Finding the pressure that sets the lattice parameter c of CaZn2Sb2 (P-3m1)

At which pressure does the lattice parameter c of CaZn2Sb2 (P-3m1) reach 7.23 Å, within 0.02 Å? Calculations with PBEsol in VASP answer this. Only the values 0, 1.5, 3 and 6 GPa can be sampled in the calculations.

The starting point is 0 GPa. It gives 7.34 Å. The value so far is too high. We know that pressure usually shortens the lattice parameters. The next run therefore used 1.5 GPa. It gave 7.26 Å.

The last change helped but fell short. At 3 GPa, further along, the result is 7.18 Å. The results for 1.5 GPa and 3 GPa lie on either side of the target of 7.23 Å. These settings are neighbours. Neither is within the tolerance, so no setting fits. The nearest result is 7.26 Å, from 1.5 GPa. Between the two, a straight line reaches the target at about 2.1 GPa.

For reference, every run is listed below in the order it was made.

```
pressure (GPa)  c (Å)
0                7.34
1.5              7.26
3                7.18
```